### Control of the lattice parameter a of Zn5Hg3S8 (Pm) by share of Hg replaced by Cd

The aim was to find the share of Hg replaced by Cd that brings the lattice parameter a of Zn5Hg3S8 (Pm) to 6.754 Å, within 0.002 Å. The calculations used LDA in VASP 6.6.1. The calculations are limited to 0, 33.3, 66.7 and 100 %.

The initial run at 66.7 % resulted in 6.760 Å. The value was too high, but one run cannot show the direction. We therefore ran a second calculation at 100 % and obtained 6.750 Å. No available setting meets the tolerance. The results for 66.7 % and 100 %, two adjacent settings, lie on either side of 6.754 Å. The better of these is 100 %, giving 6.750 Å. Interpolating linearly between them, the target would be reached at about 87 %.